Finding the biaxial strain in the (0001) plane at which K2RuBr3Cl3 (R3m) reaches a target volume per atom

We sought the biaxial strain in the (0001) plane at which the volume per atom of K2RuBr3Cl3 (R3m) reaches 30.4 Å³, within 0.1 Å³, using PET-OMat-S calculations in UPET. Within this study, runs can be made at 0, +1, +2 and +3 % and at no other setting.

Starting from 0 %, we obtain 30.1 Å³.

At this stage the result was too low. It is known that stretching a crystal usually gives it more volume, so +1 % was chosen next, giving 30.5 Å³.

Since this result is within the tolerance, no further runs were needed. In total, the search took two runs.